Biaxial strain in the (001) plane as a means of setting the minimum direct gap of Li4AlGa3O8 (P1)

The aim is to identify the biaxial strain in the (001) plane for which Li4AlGa3O8 (P1) exhibits a minimum direct gap of 5.498 eV within 0.007 eV. The calculations employ HSE06@PBE as implemented in GPAW 26.7.0. The crystal structures were relaxed beforehand with r2SCAN. In the present work, only the settings -2.4, -1.2, 0, +1.2 and +2.4 % were accessible to calculation.

We begin at 0 %, which gives 5.454 eV.

This value is too low, and since a single run does not indicate the direction of change, a second run is made at −1.2 %. It gives 5.483 eV.

The change was in the correct direction yet insufficient. Continuing to −2.4 % yields 5.501 eV.

This falls within the tolerance, and the search is accordingly concluded.

All runs described above are collected in the table below, in chronological order.

| strain (%) | minimum direct gap (eV) |
|---|---|
| 0 | 5.454 |
| −1.2 | 5.483 |
| −2.4 | 5.501 |